### Selection by electron affinity within a set of sheets that contain bromine

The goal is to find, among 13 sheets that contain bromine, a crystal with an electron affinity of 4.5 eV. A deviation of 0.1 eV is accepted. The electron affinity of each candidate is computed separately with LDA in GPAW 26.7.0. All calculations start from structures that PBE+D3(BJ) had already relaxed.

Earlier calculations give the band gap for every candidate. The following table lists them.

```
candidate,form,band gap (eV)
YBr3,single layer,3.8
InBr3,2 layers,2.5
BiBr3,2 layers,2.7
NbInP2Br2,single layer,0.4
NiBr2,3 layers,0.3
GaAgBr4,2 layers,1.1
LiInI2Br2,single layer,1.6
Nb3Br8,2 layers,0.2
MgZnBr4,single layer,3.6
PtPBr,3 layers,0.4
NbIBrO,2 layers,0.7
AgSbBr4,2 layers,1.3
AuBr,5 layers,1.4
```

For sheets that contain bromine, earlier results link the band gap and the electron affinity. Where the band gap is larger, the electron affinity is mostly smaller. This guides the selection. The first candidate is NiBr2. Its electron affinity comes out as 5.7 eV. Too high, so we move to a larger band gap. The candidate is BiBr3, at 2.7 eV. The calculation yields 4.3 eV. The target is estimated at a band gap of about 2.4 eV by a straight line through the last two points, and InBr3, with 2.5 eV, is the closest remaining choice. It gives 4.5 eV. This crystal fulfils the target of 4.5 eV. The search is complete.